## NiGe (R-3m): finding the right thickness of a film with (11-20) faces for a target surface energy

Looking for the thickness of a film with (11-20) faces that puts the surface energy of NiGe (R-3m) at 1.09 J/m² to within 0.01 J/m², using LDA calculations in CP2K. The available settings are limited to 5.6, 7, 8.4 and 9.8 Å, and the answer must be sought among these.

Run 1 at 8.4 Å gives 1.02 J/m².

That falls short, but one run isn't enough to pick a direction. At 5.6 Å we get 1.13 J/m².

5.6 Å and 8.4 Å enclose the target. Trying 7 Å, which sits between them, gives 1.09 J/m².

This falls within the tolerance of the target, and the search ends after three runs.